**Screening crystals of four elements for a given volume per atom**

Among 10 crystals of four elements, which reaches a volume per atom of 11.8 Å³ to within 0.8 Å³? Calculations with VASP at the HSE06 level, one crystal at a time, decide it. Candidates and their mean atomic mass, known beforehand:

| candidate | structure | mean atomic mass (u) |
|---|---|---|
| GaAgHg2S4 | I-42m | 88.38 |
| HgPbSeS | P3m1 | 129.71 |
| Zn2GePbAs4 | C2 | 88.78 |
| Mg2HgC3N6 | C2/m | 30.77 |
| AlAu2BSe4 | I-4 | 93.45 |
| MgZnC2N4 | I2_12_12_1 | 21.22 |
| MgBeCd2Te4 | P3m1 | 96.07 |
| InCdSbSe | R3m | 106.99 |
| Ga4SeC2S | I-4 | 51.74 |
| Sr2HfTiO6 | I4/m | 49.76 |

Among crystals of four elements, a higher mean atomic mass has mostly gone with a larger volume per atom in earlier results. The choice follows this.

1. We start with Zn2GePbAs4, which gives 24.5 Å³.
2. Since the value is too high, we pick Mg2HgC3N6 with its lower mean atomic mass (30.77 u) and obtain 11.9 Å³.

The target, 11.8 Å³, is met within tolerance, so the search ends with this crystal after two runs.